Calculations with PBE in the unnamed plane-wave code determine at which thickness of a film with (100) faces the work function of Fe3C (Pnma) reaches 4.136 eV, to within 0.002 eV. The accessible settings are limited to 5, 7.5, 10 and 12.5 Å.

Run one, at 7.5 Å: 4.130 eV.

One run cannot show the direction for a value below the target. A run at 12.5 Å is added and gives 4.141 eV.

The target sits between the runs at 7.5 Å and 12.5 Å. The run at 10 Å in between gives 4.136 eV.

That result meets the target of 4.136 eV within the tolerance. The search stops after three runs.